Target effective hole mass among crystals that contain phosphorus

We search 12 crystals that contain phosphorus for an effective hole mass of 0.149 mₑ within 0.008 mₑ. The effective hole mass of each candidate is calculated separately with LDA in SIESTA. Structure relaxation had been done separately with PBEsol. Previous calculations give the band gap of all candidates. They are shown in the following table.

| candidate | band gap (eV) |
|---|---|
| GaIn3P4 (R3m) | 0.49 |
| AlGa2P3 (P3m1) | 1.48 |
| Al2InAs2P (I-4m2) | 1.20 |
| ZnSnP2 (I-42d) | 0.86 |
| Ga6SbAsP4 (Pm) | 0.40 |
| Pt4SbP7 (R3) | 0.66 |
| Al4GaAs2P3 (Cm) | 1.19 |
| AlP (wurtzite) | 1.81 |
| AlGa2In2P5 (R3m) | 0.87 |
| Al2GaIn2As2P3 (Pm) | 0.65 |
| AlInP2 (P3m1) | 1.35 |
| Al2AsP (R3m) | 1.29 |

The choice of candidates is guided by earlier results for crystals that contain phosphorus. In these, the effective hole mass is mostly larger when the band gap is larger. The search starts with Al2GaIn2As2P3, which gives 0.213 mₑ. The value lies above the target. The next choice is Ga6SbAsP4, with a smaller band gap of 0.40 eV. It gives 0.142 mₑ. The result agrees with the target of 0.149 mₑ within the tolerance. This crystal is the one looked for.